## Finding the pressure that gives Re (hcp) the wanted elastic constant C13

We want to find the pressure at which Re (hcp) has an elastic constant C13 of 249.79 GPa, give or take 1.00 GPa. To find it, we run PET-OMAD-S in UPET. Runs exist for 0, 2, 4 and 8 GPa. Those are the only settings we can pick from.

The first run, at 0 GPa, gives 237.74 GPa. So the opening run was at the edge of the range, and it gave too low a value. There is no room to go further out, which means every remaining candidate is on one side. We take 2 GPa next and get 242.00 GPa. If we draw a straight line through the last two runs, it reaches the target at about 5.7 GPa. The nearest setting we can use is 4 GPa, and that gives 249.37 GPa. Since this is within the tolerance of the target value, there is no need for another run.

Here are all the runs described above, in the order they were made.

| pressure (GPa) | C13 (GPa) |
|---|---|
| 0 | 237.74 |
| 2 | 242.00 |
| 4 | 249.37 |